Goal: find the biaxial strain in the (100) plane that gives InCuTe2 (I-42d) a mean nearest-neighbour distance of 2.6803 Å, to within 0.0008 Å. Method: SevenNet-l3i5 in SevenNet. Only -0.75, 0, +0.75 and +1.5 % can be used as settings.

At 0 %, the first run gives 2.6701 Å. We try +1.5 % next, because the value is too low and stretching a crystal usually moves its atoms apart. The run gives 2.6801 Å. The result lies within the tolerance, so the search is over.